### Screening of crystals of space group R3 for a target band gap

It was to be determined which of 13 crystals of space group R3 has a band gap of 0.942 eV within 0.100 eV. Candidates were calculated one after the other using GPAW at the MS2 level. Structural relaxation had been performed with PBEsol before the calculations reported here.

For all candidates, the mean atomic mass was known beforehand. The values are given below.

```
candidate   mean atomic mass (u)
ZrCdAu6Se6                   133
Co4SbAs3S4                    59
ZnCdSn2O6                     51
AlInO3                        38
GaIn3O6                       51
AlGa2InO6                     38
ScInO3                        42
Al2Te3                        87
LaScIn2O6                     51
Al3InO6                       29
Co4Sb3AsS4                    67
Co4Si3Ge                      49
LuAlGa2O6                     44
```

Earlier results for crystals of space group R3 show that those with a higher mean atomic mass mostly have a smaller band gap. This is used to guide the choice of candidates.

The search was started with GaIn3O6. Its band gap was found to be 1.581 eV.

A result above the target was obtained, so Co4Sb3AsS4 was selected, having a higher mean atomic mass of 67 u. The calculation gave 0.912 eV.

This crystal is therefore the one that was sought, and the search is ended.